Which of 13 crystals that contain barium has a refractive index of 2.18 within 0.02? Candidates calculated in turn with r2SCAN using the unnamed code. Earlier calculations give the following minimum direct gap for the candidates.

```
candidate   structure  minimum direct gap (eV)
Ba3SrNb2O9      P-3m1                     3.51
BaNa2SiTe4      I-42m                     1.39
Ba2ScTaO6       Fm-3m                     3.63
BaIF           P4/nmm                     4.53
BaSe        rock salt                     2.59
BaS         rock salt                     2.69
BaZrO3         I4/mcm                     3.74
Ba2LaTaO6        C2/m                     4.24
Ba2HfS4        I4/mmm                     1.33
Ba2LaTaO6         R-3                     4.29
BaCl2            Pnma                     5.57
BaZr2PbO6        Pmm2                     4.08
Ba3BPO3      P6_3/mmc                     2.02
```

Guide for the search: in earlier results for crystals that contain barium, refractive index mostly falls as minimum direct gap rises, a larger minimum direct gap going with a lower refractive index.

1. The first candidate, Ba2HfS4, gives 2.47.
2. Too high, so the search moves to a larger minimum direct gap. Ba2ScTaO6, with 3.63 eV, gives 2.13.
3. Linear estimate puts the minimum direct gap at about 3.29 eV, so Ba3SrNb2O9 (3.51 eV) is next. It gives 2.06.
4. Ba3SrNb2O9 moved the result away from the target, against the rule of thumb. Minimum direct gap does not decide alone. Search continues. To bring the result up, BaS is calculated next, with a smaller minimum direct gap of 2.69 eV. It gives 2.09.
5. Below target, so smaller minimum direct gap next: Ba3BPO3, minimum direct gap 2.02 eV, gives 2.17.

This crystal fits. No further candidates checked.